Search over strain along [100] under uniaxial stress for a target volume per atom of Sr2ScTaO6 (Pmm2)

The aim is to find the strain along [100] under uniaxial stress at which Sr2ScTaO6 (Pmm2) has a volume per atom of 13.753 Å³, within 0.006 Å³. Each run is a PBE calculation in GPAW. Calculations are limited to 0, +0.5, +1 and +1.5 %.

Run 1, at +1 %: 13.711 Å³.

Value too low. The correction follows from the fact that stretching a crystal usually gives it more volume, so +1.5 % is run next and gives 13.751 Å³. This matches the target within tolerance. Two runs in total.